Goal: among 16 crystals that contain germanium, find one with a minimum direct gap of 2.5 eV, within 0.1 eV. Minimum direct gap is calculated one candidate at a time with LDA in GPAW. These calculations start from structures relaxed with r2SCAN.

Mean atomic mass, already available, per candidate:

```
candidate   structure  mean atomic mass (u)
Ge2Sb2Te4S         Cm                103.47
Ge2Sb2S5           Cm                 61.01
Si2Ge            P3m1                 42.93
Si5Ge7             R3                 54.07
Hf2SiGeO8       I-4m2                 48.81
GePbH2O4        I-42d                 43.23
Si5Ge7             Pm                 54.07
GeSnTe2          R-3m                111.63
Si5Ge7             C2                 54.07
Li2CdGeTe4      I-42m                 88.66
HfGeO4         P2_1/c                 52.52
ZrGeO4         P2_1/c                 37.98
Sc2ZnGeO6       P-6m2                 32.39
Si2GeSnO8         P-1                 31.29
Zn2GeSn2O8       C2/m                 43.75
Zr3GeO8          Amm2                 39.52
```

Earlier results for crystals that contain germanium show that a higher mean atomic mass mostly comes with a smaller minimum direct gap. This guides the choice of candidate.

1. Starting point Hf2SiGeO8, result 4.8 eV.
2. This is too high, so a crystal with a higher mean atomic mass comes next: Li2CdGeTe4, whose mean atomic mass is 88.66 u. It gives 0.7 eV.
3. The result is below target, so Si5Ge7 (R3), with a lower mean atomic mass of 54.07 u, is next. It gives 0.3 eV.
4. The result for Si5Ge7 (R3) moved away from the target, against the rule of thumb. Mean atomic mass is not all that counts. Result too low. Next candidate HfGeO4, mean atomic mass 52.52 u, lower than before. Result 2.5 eV.

That matches the target of 2.5 eV, so this crystal is the answer. Search closed after four runs.